The question is which of 11 crystals that contain arsenic has a mean nearest-neighbour distance of 2.61 Å, within 0.01 Å. The mean nearest-neighbour distance is calculated for one candidate at a time with r2SCAN in VASP.

The following table gives the known mean atomic mass for every candidate.

```
candidate             mean atomic mass (u)
Al3Ga2In5Sb6As4 (Pm)                 91.24
Cu3AsSe2S2 (Cmm2)                    60.95
Ga2In3As5 (R3m)                      85.85
Ga3CuAs2Te2 (P-4m2)                  84.72
In2AsP (Pmc2_1)                      83.88
AlBSbAs (R3m)                        58.62
AlGa2In3As6 (Cm)                     80.03
In5Sb2As3 (C2)                      104.24
CdSnAs2 (R-3m)                       95.24
Al5GaAs3P3 (P3m1)                    43.53
B3AsP2 (P3m1)                        28.22
```

Earlier results for crystals that contain arsenic show that those with a higher mean atomic mass mostly have a larger mean nearest-neighbour distance. This guides the choice of the next candidate.

First candidate: Cu3AsSe2S2, with a mean nearest-neighbour distance of 2.34 Å.

The result is below the target. I turn to a crystal with a higher mean atomic mass, Ga2In3As5 (85.85 u), which gives 2.53 Å.

The last two results, on a straight line, call for a mean atomic mass near 96.33 u. CdSnAs2 comes closest with 95.24 u and gives 2.83 Å.

A straight line through the last two results puts the target at a mean atomic mass of about 88.35 u. Of those left, Al3Ga2In5Sb6As4 comes nearest (91.24 u). It gives 2.62 Å.

So this is the crystal that fits the target of 2.61 Å. The search ends after four runs.